The task is to find, among 14 crystals that contain germanium, a crystal with a mean nearest-neighbour distance of 2.669 Å, give or take 0.030 Å. We compute the candidates one by one with MACE-MPA-0 in MACE. The mean atomic mass of each candidate is already known:

| candidate | mean atomic mass (u) |
|---|---|
| Co4SiGe3 (R3) | 60 |
| ZrSiGeSnO8 (Imm2) | 37 |
| SiGeO4 (F-43m) | 27 |
| Ca2MgGe2Pb (P-4m2) | 76 |
| CaCu2GeTe4 (I-4) | 94 |
| Zr3GeO8 (Pmm2) | 40 |
| Hf2TiGeO8 (C222) | 50 |
| ZrGeO3 (cubic perovskite) | 42 |
| K2Ge2Pb2O7 (P-3) | 58 |
| La2Mn3Ir3Ge4 (P2/m) | 109 |
| Pd6GeBi (R-3m) | 115 |
| Si3GeO8 (P4/mmm) | 24 |
| Co2GeP (P-6m2) | 55 |
| V6RuGe (Pm-3) | 60 |

For crystals that contain germanium, those with a higher mean atomic mass mostly have a larger mean nearest-neighbour distance. We use this to choose the next candidate.

The search begins with ZrSiGeSnO8. The result is 1.880 Å. Too low. Next is CaCu2GeTe4, whose mean atomic mass is higher, at 94 u. The result is 2.677 Å. This crystal is the one we were looking for.